For SnPb3S4 (Cmmm), at which pressure does the lattice parameter c come to 4.11 Å within 0.01 Å? This is settled by r2SCAN calculations in VASP. For reference, the available settings are 0, 2, 4 and 6 GPa, and no others.

A first calculation at 0 GPa comes out at 4.19 Å.

Because pressure usually shortens the lattice parameters, and the current value is too high, 2 GPa is the setting to try next. It gives 4.14 Å.

Drawing a straight line through the last two points puts the target near 3.2 GPa. We run the nearest available setting, 4 GPa, and get 4.10 Å.

Inside the tolerance, so no further runs are needed. Three runs in all.